Which of 10 crystals of three elements has an effective electron mass of 0.526 mₑ, within 0.010 mₑ? The effective electron mass is calculated for one candidate at a time, with PBE in GPAW. Structure relaxation was done earlier, with PBEsol.

Earlier calculations provide the minimum direct gap of all candidates. They are collected in the table below.

| candidate | structure | minimum direct gap (eV) |
|---|---|---|
| Ta2Cd2O7 | Fd-3m | 2.5 |
| Mg2PBr | P-6m2 | 0.7 |
| LuPO4 | P6_222 | 5.4 |
| RbInS2 | I-42d | 2.0 |
| Cu4I3Cl | Cm | 0.7 |
| CsCaF3 | cubic perovskite | 7.3 |
| NaBiSe2 | R3m | 1.6 |
| TaSbO5 | P2/m | 1.6 |
| In4GeO8 | C2/m | 1.4 |
| Zn2AsI | P3m1 | 0.3 |

Among crystals of three elements, a larger minimum direct gap mostly goes with a larger effective electron mass, according to earlier results. The search made use of this. The first candidate is RbInS2. Its effective electron mass is 0.332 mₑ. This falls short of the target. LuPO4 is chosen next, since its minimum direct gap of 5.4 eV is larger. The result is 0.529 mₑ. The crystal meets the condition. The search took two runs.